Matching a target degree of spin polarisation near the Fermi level within crystals that contain iron

This search goes through 10 crystals that contain iron to find one with a degree of spin polarisation near the Fermi level of 63 %, within 2 %. The degree of spin polarisation near the Fermi level is calculated for one candidate at a time, using RPBE in SIESTA 5.4.2. Before these calculations, all structures were relaxed with PBE.

The table below gives the mean atomic mass of each candidate, which is known beforehand.

| candidate | mean atomic mass (u) |
|---|---|
| MnFeNi6 (P4/mmm) | 58 |
| LaYFe2O6 (P4/mmm) | 44 |
| Ga2Fe3Co3Ir2 (P4mm) | 87 |
| VFeNi3Pt3 (P-4m2) | 109 |
| Sc2FeNiO6 (R3) | 30 |
| Sc2FeCoO6 (R3) | 30 |
| FeCoNi (Imm2) | 58 |
| Fe2CoNi (R3m) | 57 |
| FeGe (P6/mmm) | 64 |
| Fe3CoB4 (Pm) | 34 |

The choice is guided by a trend seen in earlier results for crystals that contain iron: the ones with a higher mean atomic mass mostly have a lower degree of spin polarisation near the Fermi level.

1. We start with FeGe, which gives 37 %.
2. That is too low, so we pick a crystal with a lower mean atomic mass next: LaYFe2O6, whose mean atomic mass is 44 u. It gives 54 %.
3. A linear estimate based on the last two results lands at a mean atomic mass of about 33 u. The nearest remaining candidate, Fe3CoB4 (34 u), gives 67 %.

We stopped here without a match. Going by the results so far and the rule we searched with, the crystal we want should have a mean atomic mass between 34 u and 44 u, but none of the untried candidates falls in that range. The closest we got was Fe3CoB4, at 67 %.